# Biaxial strain in its plane required for a target band gap in GeBi2Te4 (single layer)

Calculations with r2SCAN in VASP were used to find the biaxial strain in its plane at which the band gap of GeBi2Te4 (single layer) came to 0.467 eV, to within 0.020 eV. The crystal structures had been relaxed with PBE before these calculations. Runs were available for 0, +1, +2 and +3 %, and only for these.

Starting at +2 %, the calculation returned 0.362 eV.
The value was below the target. With one run only the direction was unknown, so +1 % was tried next, giving 0.474 eV.
This result, 0.474 eV at +1 %, met the target, and the search stopped after two runs.
Interpolation between the runs put exactly 0.467 eV at about +1.06 %.